This section shows how the strain along [1-100] under uniaxial stress needed for a uniaxial stress of 0.3 GPa in Ge2Sb2Te5 (P-3m1) can be found by calculation. We accept a deviation of 0.1 GPa and use rev-vdW-DF2 in VASP. It should be kept in mind that runs are possible at -1, -0.5, +0.5 and +1 % and at no other settings.

We begin at -1 % and obtain -0.6 GPa. The value so far is too low. We know that more stretching needs more tensile stress, so the next setting to try is -0.5 %. It gives -0.3 GPa. Assuming a straight line through the two most recent points, we expect the target at about +0.50 %. The run at +0.5 %, the nearest available setting, gives 0.3 GPa. With this result the target is met within the tolerance. In total the search required three runs.